Calculations with PBEsol in GPAW were made to find at which strain along [0001] under uniaxial stress the mean nearest-neighbour distance of Ni4CuAgSn2 (R-3m) would come to 2.544 Å, with a tolerance of 0.001 Å. Calculations could be performed at 0, +0.75, +1.5 and +2.25 %, and at these settings alone.

At 0 %, the first calculation yielded 2.533 Å. So far the result had been too low. It is known that stretching a crystal usually moves its atoms apart. The search therefore moved to +0.75 %, and this gave 2.544 Å. It fell within the tolerance, so the search stopped at this point.